Here's the question. At what strain along [1-100] under uniaxial stress does the band gap of Si5SnC6 (P3m1) reach 1.733 eV, within 0.010 eV? We answer it with GFN1-xTB calculations in tblite. The choices are -3, -2, -1 and 0 %. Those are the only settings we can run.

Start with 0 %. It comes out at 1.978 eV. Too high at the extreme setting. So we can drop that end and look only the other way. −2 % is next. The result is 1.816 eV. The straight line through the last two results reaches the target near −3.0 %. So next is −3 %, the closest we have. That gives 1.731 eV. That is inside the tolerance. We end the search after three runs.

Here are all the runs, in the order we made them.

| strain (%) | band gap (eV) |
|---|---|
| 0 | 1.978 |
| −2 | 1.816 |
| −3 | 1.731 |